Finding the biaxial strain in the (10-10) plane at which Pd2Ir2SiGe (P3m1) reaches a set density

For Pd2Ir2SiGe (P3m1), find the biaxial strain in the (10-10) plane at which the density comes to 12.67 g/cm³ within 0.01 g/cm³. Each run is a calculation with PBE in VASP. At settings other than 0, +0.5, +1 and +1.5 %, no runs are possible.

At 0 %, the first run gives 12.72 g/cm³.
The value so far is too high. Since stretching a crystal usually lowers its density, the next setting is +1 %, which gives 12.61 g/cm³.
By a linear estimate from the last two runs, the target lies near +0.45 %. The closest setting available, +0.5 %, gives 12.67 g/cm³.
This is within the tolerance, so the search ends here.